Li2S (antifluorite): volume per atom as a function of biaxial strain in the plane normal to [111]

This entry seeks the biaxial strain in the plane normal to [111] at which Li2S (antifluorite) has a volume per atom of 15.9 Å³. A deviation of 0.1 Å³ is accepted. The runs use PBE in the unnamed plane-wave code. The permitted settings are 0, +0.42, +0.83 and +1.67 %. Runs at other settings are not possible.

Run one is at 0 %. It gives 15.5 Å³. It is known that stretching a crystal usually gives it more volume. The value reached so far is too low. The next run therefore uses +0.83 %. Its result is 15.7 Å³. By a linear estimate, the target lies near +1.66 %. The next run uses +1.67 %, which is nearest. It gives 15.9 Å³. The tolerance is met. The search is complete after three runs.